This section determines, by HSE06@PBE calculations in GPAW 26.7.0, the biaxial strain in the (001) plane for which the band gap of GaBP2 (P-4m2) is 1.01 eV, within 0.02 eV. Before these calculations, the structures had been relaxed with PBEsol. The setting can take only the values 0, +1, +2 and +3 %, and no others are available for calculation.

The first run, at +2 %, gives 1.32 eV. With the value too high and the trend unknown, the next run is placed at +3 %, giving 1.40 eV.

Since the last step went in the wrong direction, the setting is moved to the other side, to 0 %, giving 1.01 eV. This satisfies the tolerance. In total the search comprised three runs.